Which of 15 crystals of space group Pm has a minimum direct gap of 1.213 eV, within 0.080 eV? The minimum direct gap is calculated for one candidate at a time with PBEsol in SIESTA.

For each candidate, the table lists the mean nearest-neighbour distance obtained in earlier calculations.

| candidate | mean nearest-neighbour distance (Å) |
|---|---|
| MgZnO2 | 1.976 |
| Si5Ge3 | 2.376 |
| Zn3HgS4 | 2.357 |
| BaSnC2S2N2Cl2 | 1.932 |
| Zr3Si3N8 | 1.830 |
| Ti3Si3N8 | 1.787 |
| Si3Ge2SnN8 | 1.789 |
| MgZn2CdSe4 | 2.483 |
| TaNbO5 | 1.924 |
| MgZn2CdTe4 | 2.672 |
| Si5Sn3 | 2.443 |
| Hf3Si3N8 | 1.823 |
| V3In3N8 | 1.873 |
| Pb2SeSO6 | 1.851 |
| Cd2SeSO6 | 1.797 |

A guide for the search comes from earlier results for crystals of space group Pm. Within this group, a larger mean nearest-neighbour distance mostly goes with a smaller minimum direct gap.

Starting with MgZn2CdSe4, the calculated minimum direct gap is 1.344 eV. The value is too high. We move to a larger mean nearest-neighbour distance and take MgZn2CdTe4 (2.672 Å), which gives 1.258 eV. This value satisfies the tolerance, and the search among the crystals stops with this one.